Finding the pressure that gives HfB2 (P6/mmm) a chosen Drude plasma energy

For HfB2 (P6/mmm), we look for the pressure at which the Drude plasma energy comes to 4.80 eV, within 0.01 eV. Each run is a calculation with PBEsol in Quantum ESPRESSO. Calculations are available only at the following settings: 0, 4, 8, 12 and 16 GPa.

The first run, at 0 GPa, gives 4.76 eV.

Since the first run already sat at one end of the range of settings and its value was too low, the remaining candidates all lie on one side of it. Of these, 4 GPa comes next, and it gives 4.80 eV. This is within the tolerance of the target, so the search ends here.